We searched 11 sheets that contain arsenic for a band gap of 0.42 eV within 0.08 eV, running PBE+D3(BJ) in the unnamed plane-wave code on one candidate at a time. Values of mean nearest-neighbour distance for all candidates were already available from earlier calculations:

| candidate | form | mean nearest-neighbour distance (Å) |
|---|---|---|
| LuTlAsCl | 2 layers | 2.8179 |
| As2O3 | 2 layers | 1.8118 |
| In2Bi2As3Br3 | single layer | 2.7299 |
| As2Te3 | 2 layers | 2.7398 |
| As4P3I3 | 2 layers | 2.4605 |
| Hg3AsSe3SI | 2 layers | 2.5247 |
| TaAsBr | 2 layers | 2.6056 |
| CaAsTe3 | 3 layers | 2.6949 |
| As2Se3 | 4 layers | 2.5344 |
| GeAsSe | 2 layers | 2.4104 |
| AsPS3 | single layer | 2.1696 |

Earlier results for sheets that contain arsenic showed that those with a larger mean nearest-neighbour distance mostly had a smaller band gap, and this guided the choice.

First, As2O3 was calculated and gave 3.99 eV.

The value exceeded the target, so we moved to a larger mean nearest-neighbour distance and took In2Bi2As3Br3 (2.7299 Å), which gave 0.47 eV.

It met the target of 0.42 eV, so no further crystals were examined.